The task is to find, among 12 crystals of space group P3m1, a crystal whose density is 7.4 g/cm³. A deviation of 0.2 g/cm³ is allowed. The calculations use r2SCAN in VASP 6.6.1, one crystal after another.

Each candidate comes with a known mean atomic mass, shown in the table.

| candidate | mean atomic mass (u) |
|---|---|
| Ti3SiO8 | 24.97 |
| BAsPN | 32.68 |
| TiWSiC3 | 49.30 |
| Hf5Ge3PbC3 | 112.80 |
| Al2In4Sb5P | 96.08 |
| LiSbS2 | 48.21 |
| Cd4Hg2TeSe5 | 114.44 |
| Zn2TeSe | 84.33 |
| ScBP2 | 29.43 |
| MgCd3O4 | 53.19 |
| Sc3Al3Ga2N8 | 29.21 |
| Si3Ge9Sn4 | 75.80 |

To choose, we look at earlier results for crystals of space group P3m1. There, a higher density mostly goes with a higher mean atomic mass.

The first candidate is Hf5Ge3PbC3. Its density comes out as 9.3 g/cm³. The result lies above the target. So we turn to Si3Ge9Sn4, which has a lower mean atomic mass of 75.80 u. Its value is 5.0 g/cm³. A linear estimate from the last two results gives a mean atomic mass of about 96.45 u. Among the crystals left, Al2In4Sb5P is nearest, at 96.08 u. There we get 5.1 g/cm³. Summary of the search. Lower bound on the mean atomic mass: 96.08 u. Upper bound: 112.80 u. Both bounds follow from the results so far and the search rule. Untried candidates in this range: none. Closest result: Hf5Ge3PbC3, with 9.3 g/cm³.